### Searching among crystals of space group C222 for a target minimum direct gap

Out of 8 crystals of space group C222, I looked for one with a minimum direct gap of 7.0 eV, within 0.2 eV. Each candidate was calculated in turn using HSE06@PBE in GPAW 26.7.0. The crystal structures had already been relaxed with r2SCAN before these calculations were done.

Below is a table of the candidates with their mean atomic mass, which is already known.

```
candidate	mean atomic mass (u)
Si2GeO6	25
AlGa5P6	47
ZrSi2O6	27
ZnBe2H6	10
Mg3Te2Se	68
Mg2ZnCd3Te6	101
MgZnCd3Te4Se	102
ZnBe2F6	22
```

The choice of candidates was guided by earlier results for crystals of space group C222, in which a higher mean atomic mass is mostly accompanied by a smaller minimum direct gap.

1. The first candidate is AlGa5P6, and its minimum direct gap comes out as 2.3 eV.
2. Since the result is too low, I moved to ZnBe2H6, whose mean atomic mass is lower at 10 u, and this gives 7.0 eV.

This is within the tolerance, so this crystal is the one that was being looked for.